Using PET-OMat-S in UPET, we will calculate the Young's modulus of 14 crystals of space group R3m that contain nitrogen one by one until we find one at 64.4 GPa, allowing a deviation of 10.0 GPa. Since the formation energy of each candidate was calculated earlier, we can list it right away:

<table>
<tr><th>candidate</th><th>formation energy (eV/atom)</th></tr>
<tr><td>Al4PN3</td><td>−1.010</td></tr>
<tr><td>ZrTi2Cr2N5</td><td>−1.227</td></tr>
<tr><td>YSc3GaN5</td><td>−1.492</td></tr>
<tr><td>Al3Ga4N7</td><td>−0.909</td></tr>
<tr><td>ZrTiNb2N4</td><td>−1.348</td></tr>
<tr><td>YScAl2N4</td><td>−1.389</td></tr>
<tr><td>In4Sb2PN</td><td>0.128</td></tr>
<tr><td>Al2PN</td><td>−0.698</td></tr>
<tr><td>Zr2Hf2N3</td><td>−1.566</td></tr>
<tr><td>NaTiNCl</td><td>−1.238</td></tr>
<tr><td>Hf6TaC4N3</td><td>−1.254</td></tr>
<tr><td>AlInSbN</td><td>−0.017</td></tr>
<tr><td>TiNb4CN4</td><td>−1.019</td></tr>
<tr><td>ScGaIn3N5</td><td>−0.367</td></tr>
</table>

Earlier results for crystals of space group R3m that contain nitrogen show that those with a higher formation energy mostly have a lower Young's modulus. We can use this to guide the choice.

The first candidate is Al3Ga4N7, and its Young's modulus comes out as 281.8 GPa. That is too high, so next is a crystal with a higher formation energy: AlInSbN, at −0.017 eV/atom. It gives 60.5 GPa. This is the crystal we were looking for, so the search is finished.